Among 13 crystals of space group R-3m, we look for one whose elastic constant C11 equals 315.8 GPa to within 10.0 GPa. The elastic constant C11 is calculated with PET-OMat-S in UPET, one candidate after another. Each candidate's volume per atom is already available from earlier calculations, and the table below sets these values out.

```
candidate	volume per atom (Å³)
Zr2NiRuSi2	17.64
Ti2Fe4SnC	12.20
ScVAs2	18.17
TiNb6N7	10.84
Y2ScAlN4	12.34
Fe2CoPd	12.63
LiBiS2	21.72
Mg2SbBr	27.14
AlCo3SnS2	14.67
FeCo2Ni	11.03
La2AlAg5	22.77
Ta2NiRuSi2	16.65
Ni2Cu2Ir	12.18
```

Within crystals of space group R-3m, earlier results show that a lower elastic constant C11 is mostly found together with a larger volume per atom, and we let this guide the choice. We start with LiBiS2, whose elastic constant C11 comes out as 86.3 GPa. Since the value is too low, the search turns to a smaller volume per atom, choosing TiNb6N7 (10.84 Å³). It gives 381.9 GPa. If we draw a straight line through the last two results, the target falls at a volume per atom of roughly 13.27 Å³. The closest remaining candidate is Fe2CoPd, at 12.63 Å³, which yields 228.4 GPa. A linear estimate from the last two results places the target near a volume per atom of 11.61 Å³. Among those left, Ni2Cu2Ir comes closest with 12.18 Å³, and the calculation gives 346.2 GPa. As the last result is too high, we pick Y2ScAlN4, whose volume per atom of 12.34 Å³ is larger, and find 309.5 GPa. The result lies close enough to the target of 315.8 GPa, and this crystal is therefore the one sought.